At which strain along [110] under uniaxial stress does the minimum direct gap of Si3Sn (P-4m2) reach 0.921 eV, within 0.006 eV? Calculations with HSE06@PBE in GPAW answer this. These calculations use structures relaxed with PBE. The calculations are limited to 0, +0.75, +1.5 and +2.25 %.

The first run, at 0 %, gives 1.034 eV. Since the first run was already at an end of the range and came out too high, all remaining settings lie on one side. +1.5 % is next and gives 0.959 eV. From a straight line through the last two runs, the estimate is +2.26 %. The run at +2.25 %, nearest to it, gives 0.921 eV. The target, 0.921 eV, is met within tolerance, and the search ends.